Setting the biaxial strain in the (0001) plane for a target effective electron mass in W4TeSe7 (P3m1)

Calculations with PBE+D3(BJ) in VASP 6.6.1 are used to find the biaxial strain in the (0001) plane at which the effective electron mass of W4TeSe7 (P3m1) comes to 0.360 mₑ, within 0.006 mₑ. The available runs cover -4.5, -3, -1.5 and 0 % and nothing in between.

At 0 %, the first calculation yields 0.486 mₑ. The search began at one boundary of the settings, where the value proved too high. Moving to the only side left, it tries -1.5 % and finds 0.442 mₑ.

A straight line through the last two runs reaches the target at about -4.3 %. The nearest available setting is -4.5 %, which gives 0.359 mₑ. With the target reached within the tolerance, no further runs are needed. In total the search took three runs.